I searched 16 films with (110) faces that contain bromine for one with an electron affinity of 4.979 eV, allowing 0.200 eV either way. The electron affinity of each candidate came from a separate PBEsol calculation in GPAW 26.7.0.

Here is the mean nearest-neighbour distance of each candidate, taken from earlier calculations:

```
candidate          crystal structure                     film  mean nearest-neighbour distance (Å)
RbBr(110)                  rock salt                   12.1 Å                                 3.36
NaBr(110)                  rock salt                   16.7 Å                                 2.91
Rb2Ag5Br7(110)                     –  14 Å, Rb at the surface                                 2.84
CsBrF(110)                    I4/mmm                    9.1 Å                                 2.57
Na2BrCl(110)                  P4/mmm                    5.8 Å                                 2.81
Cs3I2Br(110)                  P4/mmm                    9.4 Å                                 3.74
Cs2PtBr6(110)                  Fm-3m                   15.0 Å                                 2.74
Rb2IBr(110)                   P4/mmm                   17.7 Å                                 3.48
Na2Ag5Br7(110)                     –  14 Å, Na at the surface                                 2.81
Rb2CuBr2Cl2(110)                Cmce                    9.8 Å                                 2.60
AgBr(110)                          –  14 Å, Ag at the surface                                 2.78
Cs5Br2Cl3(110)                     –  14 Å, Br at the surface                                 3.52
CsBr(110)                  CsCl type                   12.0 Å                                 3.63
Cs2Ga2Br3Cl3(110)               Fmm2                    7.5 Å                                 2.56
CuBr(110)                zinc blende                    3.9 Å                                 2.34
In2IBr(110)                     Amm2                    9.8 Å                                 3.04
```

For films with (110) faces that contain bromine, earlier results suggest a trend: the mean nearest-neighbour distance and the electron affinity tend to move in opposite directions, so those with a larger mean nearest-neighbour distance mostly have a smaller electron affinity. This guides which one to pick. The first candidate is In2IBr(110), and its electron affinity comes out at 3.585 eV. The value is too low. Going to a smaller mean nearest-neighbour distance leads to Rb2CuBr2Cl2(110) at 2.60 Å, which gives 5.399 eV. A straight line through the last two results puts the target at a mean nearest-neighbour distance of about 2.70 Å. Of the crystals left, Cs2PtBr6(110) comes nearest (2.74 Å), and it gives 5.088 eV. This is close enough to the target of 4.979 eV, so the search ends here, after three runs.